## Finding the share of Si replaced by In that gives SiGe (zinc blende) a chosen lattice parameter a

The question was at which share of Si replaced by In the lattice parameter a of SiGe (zinc blende) reached 5.4932 Å, within 0.0040 Å. We answered it with LDA calculations in CP2K 2026.2. Runs were possible only at 0, 3.7, 6.25 and 12.5 %.

At 0 %, the first run gave 5.4815 Å.

The first run sat at the edge of the available settings, and its value came out too low. That left one side to search. 3.7 % came next and gave 5.5011 Å.

The target of 5.4932 Å fell between the results for 0 % and 3.7 %. These were neighbours among the settings. Neither came within the tolerance. The search found no setting. The nearest result was 5.5011 Å, for 3.7 %. A linear estimate put the target at about 2.2 %.